# Tuning the volume per atom of Zr3HfS8 (P-42m) by means of the pressure

This workflow searches for the pressure that brings the volume per atom of Zr3HfS8 (P-42m) to 20.0 Å³ (tolerance 0.1 Å³). Each run is a PBE calculation in GPAW. The permitted settings are fixed at 0, 1.5, 3 and 6 GPa, and no other values can be requested.

The first run, at 0 GPa, gives 20.6 Å³. Because pressure lowers the volume per atom and the current value is too high, the workflow selects 1.5 GPa as the next setting. It returns 20.3 Å³. The last two runs, joined by a straight line, point to about 3.0 GPa. Running at the nearest available setting, 3 GPa, gives 20.0 Å³. The result is close enough to 20.0 Å³, and the search stops here after three runs.